We look for the biaxial strain in the (0001) plane at which GeTe (R3m) has a band gap of 0.93 eV (to within 0.01 eV), using B3PW91 in PySCF. Before the calculations, the structures were relaxed using r2SCAN. Runs can be performed at -2.4, -1.2, 0, +1.2 and +2.4 %, but not at any intermediate setting.

Our first run is at +2.4 % and gives 1.21 eV.
The first run used an end setting of the range and gave a value that is too high, so only settings on one side remain. We therefore continue with 0 %, which gives 1.11 eV.
Going further in the same direction, to -1.2 %, yields 1.06 eV.
The last step went the right way but not far enough, so we go on to -2.4 %, which gives 0.93 eV.
This matches the target of 0.93 eV within the tolerance, so the search ends.